**Finding the pressure that gives Cs3LuBr6 (Fm-3m) a chosen density**

At what pressure does the density of Cs3LuBr6 (Fm-3m) reach 4.38 g/cm³, to within 0.02 g/cm³? We answer this with calculations using PET-OMAD-S in UPET. We can carry out runs at 0, 0.5, 1 and 1.5 GPa and at no other settings.

The first run, at 0 GPa, gives 4.01 g/cm³. So far the value is too low. Physics gives a clear hint here: pressure raises the density. Following that hint, we move to 1 GPa and obtain 4.26 g/cm³. The last two points, joined by a straight line, reach the target at about 1.48 GPa. At 1.5 GPa, the nearest setting, the result is 4.38 g/cm³. This meets the tolerance, and no further runs are needed.

To keep track of the procedure, the table below shows every run in turn, from the first to the last.

\begin{tabular}{lr}
\hline
pressure (GPa) & density (g/cm³) \\
\hline
0 & 4.01 \\
1 & 4.26 \\
1.5 & 4.38 \\
\hline
\end{tabular}